Finding a target effective hole mass among crystals of three elements

Using SIESTA 5.4.2 with vdW-DF-C09, we calculate the effective hole mass of 12 crystals of three elements one at a time, until one reaches 0.841 mₑ within 0.030 mₑ. The crystal structures were not relaxed with the same method. That step had already been done with PBEsol. The following table gives the band gap for each candidate, as obtained in earlier calculations.

```
candidate         band gap (eV)
RbLuTe2 (I4/mcm)            1.7
Al5BAs6 (Pmm2)              0.9
Sc2Ga3Sb5 (Imm2)            0.5
Si2GeN4 (P2_1/m)            3.6
KLuTe2 (I4/mcm)             1.5
YGaN2 (I-42d)               2.4
CsMnSb (P4/nmm)             0.6
AlInAs2 (Pmc2_1)            0.9
GaAlAs2 (Pmc2_1)            1.1
AlBiO3 (R3c)                2.8
AlBP2 (P-4m2)               0.6
Ga3AlN4 (Pm)                2.5
```

To choose among the candidates, we use a trend seen in earlier results for crystals of three elements: those with a larger band gap mostly show a larger effective hole mass. The first candidate is Si2GeN4, and its effective hole mass comes out as 1.070 mₑ. We are above the target, and a crystal with a smaller band gap comes next: AlBiO3, at 2.8 eV. Its result is 1.664 mₑ. The calculation for AlBiO3 moved away from the target. This shows that the band gap is not the only thing that counts, and we continue. Since the value is too high, the next candidate should have a smaller band gap. We take Al5BAs6, with 0.9 eV, which gives 0.221 mₑ. The last two results give a linear estimate. The target should lie at a band gap of about 1.7 eV. Among those left, RbLuTe2 is closest at 1.7 eV. It yields 0.968 mₑ. From a linear estimate based on the last two runs, the target should lie at a band gap near 1.6 eV. The closest candidate left is KLuTe2, with 1.5 eV. Its result is 0.829 mₑ. With this, the target of 0.841 mₑ is met, and the search among the crystals ends.